The problem is to find which of 14 crystals that contain mercury has a mean nearest-neighbour distance of 2.49 Å, within 0.01 Å. The mean nearest-neighbour distance is calculated with PBEsol+D3 in SIESTA, for one candidate at a time.

The mean atomic mass of each candidate is already known and is listed below.

```
candidate                 mean atomic mass (u)
Cd2HgS3 (I-4m2)                             87
Mg2HgSe2S (I-4m2)                           73
Cd5HgSeS5 (P31m)                            83
Na2HgO2 (I4/mmm)                            56
LiHgAs (half-Heusler)                       94
Hg2SeS (P3m1)                              128
ZnCd4HgTe6 (Pm)                            123
CdHg2S3 (Cm)                               102
Cd2HgTe2Se (I-4m2)                         127
In2HgS4 (I-4)                               80
Cd2HgSe2S (I-4m2)                          103
Zn2HgTe2Se (I-4m2)                         111
KHgF3 (cubic perovskite)                    59
CdHg2Te3 (Cm)                              149
```

Earlier results for crystals that contain mercury show that those with a higher mean atomic mass mostly have a larger mean nearest-neighbour distance as well. This guides the choice of the next candidate.

1. For CdHg2Te3, the first candidate, the mean nearest-neighbour distance is found to be 2.79 Å.
2. The value lies above the target, which points to a crystal with a lower mean atomic mass. For Cd2HgSe2S, with 103 u, the result is 2.57 Å.
3. Joining the last two results by a straight line, we expect the target at a mean atomic mass of roughly 86 u. Among the candidates left, Cd2HgS3 (87 u) is nearest, and its result is 2.50 Å.

This meets the requirement, and the search is complete after three runs.